### Picking from crystals that contain carbon the crystal closest to a target mean nearest-neighbour distance

Question: which of 11 crystals that contain carbon has a mean nearest-neighbour distance of 2.236 Å, within 0.020 Å? We calculate the mean nearest-neighbour distance with PBE in the unnamed code, one candidate at a time.

Each candidate with its mean atomic mass, which we already have:

| candidate | structure | mean atomic mass (u) |
|---|---|---|
| Zr2Nb4C3 | C2/m | 65.6 |
| Si2GeC | P6_3mc | 35.2 |
| W2SiC | R-3m | 101.9 |
| TaVC2 | P4/mmm | 64.0 |
| GeC | P6_3mc | 42.3 |
| Zr3HfCN3 | Amm2 | 63.3 |
| Nb3C2 | Pnma | 60.5 |
| Ga2BC2 | I4/mmm | 34.9 |
| ZnFeC2O6 | R-3 | 24.1 |
| HfTa2C3 | Immm | 96.1 |
| TiNbInC | P6_3mc | 66.9 |

For crystals that contain carbon, earlier results point one way: a higher mean atomic mass mostly comes with a larger mean nearest-neighbour distance. The choice of candidate follows this. The first crystal calculated is W2SiC. Result: 2.277 Å. Above target. Next is TiNbInC, with a lower mean atomic mass of 66.9 u. Result: 2.369 Å. The result for TiNbInC moved away from the target, against the rule of thumb. So the mean atomic mass is not all that counts. The search goes on. Since that is too high, we pick a crystal with a lower mean atomic mass, namely Nb3C2 at 60.5 u. It gives 2.244 Å. This is the crystal that was sought, with a value matching 2.236 Å.